## Which of the crystals that contain lanthanum comes closest to a target bulk modulus

Which of these 13 crystals that contain lanthanum has a bulk modulus of 56.17 GPa, give or take 5.00 GPa? One candidate at a time, PBE calculations in Quantum ESPRESSO 7.5 answer that. Here is the formation energy for each candidate, taken from earlier calculations:

| candidate | structure | formation energy (eV/atom) |
|---|---|---|
| La3InSi | Pm-3m | -0.25 |
| La4P3S | Pm-3m | -1.79 |
| La3AlB | Pm-3m | -0.02 |
| La2PN | P4/mmm | -1.18 |
| LaIn3 | Cu3Au type | -0.49 |
| NaLaO2 | I4_1/amd | -2.66 |
| La4PS3 | Pm-3m | -2.06 |
| LaBiS3 | P3m1 | -1.20 |
| LaGaO3 | cubic perovskite | -2.58 |
| La2AlGaO6 | R-3 | -2.96 |
| LaHg | CsCl type | -0.50 |
| LaBi | rock salt | -1.07 |
| LaMg2 | cubic Laves | -0.13 |

To pick the next candidate, it helps that earlier results for crystals that contain lanthanum show the bulk modulus mostly falling as the formation energy rises: a higher formation energy tends to mean a lower bulk modulus.

I began with LaHg and got a bulk modulus of 50.47 GPa. With the last result too low, LaBi follows (formation energy -1.07 eV/atom, which is lower), and it gives 47.37 GPa. Against expectation, LaBi lands further from the target, which shows that formation energy isn't the only factor. Since the result is below the target, I picked LaBiS3, with a lower formation energy of -1.20 eV/atom, and got 53.53 GPa. It falls within the tolerance, so the crystal has been found.